### Matching a target minimum direct gap within crystals that contain molybdenum

I look for a minimum direct gap of 1.120 eV, within 0.030 eV, among 13 crystals that contain molybdenum. Each candidate is calculated separately with SCAN in GPAW 26.7.0. The structures were relaxed beforehand with rev-vdW-DF2. The mean atomic mass of each candidate is already known:

| candidate | structure | mean atomic mass (u) |
|---|---|---|
| Mo2Te3Se | P3m1 | 108.95 |
| MoTe2 | P6_3/mmc | 117.05 |
| WMoTeS3 | P3m1 | 83.93 |
| WMoO6 | Amm2 | 46.97 |
| WMoTe4 | P-6m2 | 131.70 |
| WMoTe2Se2 | P3m1 | 115.49 |
| WMo3Te6Se2 | P3m1 | 116.27 |
| WMo3Te8 | P-6m2 | 124.37 |
| WMoTeSe3 | P3m1 | 107.38 |
| W3MoTe4Se4 | P3m1 | 122.81 |
| WMoTe2S2 | P3m1 | 99.85 |
| MoS2 | P6_3/mmc | 53.36 |
| MoSe2 | P6_3/mmc | 84.63 |

My choice follows earlier results for crystals that contain molybdenum, in which the minimum direct gap is mostly smaller where the mean atomic mass is higher. The first calculation, for WMoTe4, gives 1.013 eV. That is below the target. Next is W3MoTe4Se4, with a lower mean atomic mass of 122.81 u. Result: 0.570 eV. Against expectation, W3MoTe4Se4 ends up further from the target. Other things besides the mean atomic mass matter. I carry on. To raise the value, the next candidate is WMoTeS3, with a lower mean atomic mass of 83.93 u. Its result is 1.132 eV. This crystal meets the target. Done after three runs.